Which of 10 crystals that contain hafnium has a formation energy of −2.8942 eV/atom, within 0.1000 eV/atom? The formation energy is calculated with PBEsol in Quantum ESPRESSO, one candidate at a time. Earlier calculations give the following mean nearest-neighbour distances for the candidates.

| candidate | structure | mean nearest-neighbour distance (Å) |
|---|---|---|
| ZrHfGa | Ima2 | 2.78 |
| HfAl2PbO6 | P4/mmm | 1.98 |
| HfTi2NbO8 | P422 | 1.92 |
| SrHfTiPbO6 | F-43m | 2.14 |
| HfO2 | P4_2/nmc | 2.07 |
| HfAlTlP2 | P-4m2 | 2.63 |
| Hf2TiSiO8 | Imm2 | 1.88 |
| ZrHf4C5 | Immm | 2.31 |
| HfTi3Si4 | Pmc2_1 | 2.49 |
| ZrHf | CsCl type | 3.04 |

In earlier results for crystals that contain hafnium, mean nearest-neighbour distances and formation energies mostly rise together: a larger mean nearest-neighbour distance, a higher formation energy. The selection follows this trend. The first candidate is ZrHfGa, with a formation energy of −0.4721 eV/atom. Too high, so next comes a crystal with a smaller mean nearest-neighbour distance: HfO2, at 2.07 Å. It gives −3.5875 eV/atom. The linear estimate is a mean nearest-neighbour distance of about 2.23 Å. Of the remaining candidates, ZrHf4C5 comes closest with 2.31 Å, and it gives −1.0018 eV/atom. A straight line through the last two results puts the target at a mean nearest-neighbour distance of about 2.13 Å. Nearest among the rest is SrHfTiPbO6 (2.14 Å), which gives −2.9236 eV/atom. This crystal is the one sought, and the search ends here.